**Which biaxial strain in the (100) plane puts the effective electron mass of TiSiO4 (I4_1md) where we want it**

To find the biaxial strain in the (100) plane that brings the effective electron mass of TiSiO4 (I4_1md) to 1.83 mₑ (within 0.01 mₑ), I ran a series of PBEsol calculations with VASP. Before these calculations, the structures had been relaxed with a different method, PBE. Only the following settings are available for the runs: -1.5, -0.75, 0, +0.75 and +1.5 %.

A first calculation at 0 % comes out at 1.88 mₑ. Too high, but a single run doesn't show the trend. A second run at +1.5 % gives 1.98 mₑ. A linear estimate from the last two runs says about −0.75 %. So the next run is at −0.75 %, the nearest available, giving 1.83 mₑ. The result is within the tolerance around the target, which ends the search after three runs.